The question was at which pressure the band gap of ScH4NF4 (I4/mcm) reaches 6.85 eV, within 0.01 eV. I answered it with r2SCAN+D3(BJ) calculations in VASP 6.6.1. The setup allows runs at 0, 2, 4 and 6 GPa, but not at any other setting.

The first run, at 0 GPa, gave 6.78 eV. After the first result came back too low at an end of the range, the search could only go one way. 4 GPa was next in line and returned 6.89 eV.

From a linear estimate through the last two runs, the target should be at about 2.5 GPa. At 2 GPa, the nearest available setting, the result was 6.85 eV. That was close enough, so the search ended after three runs.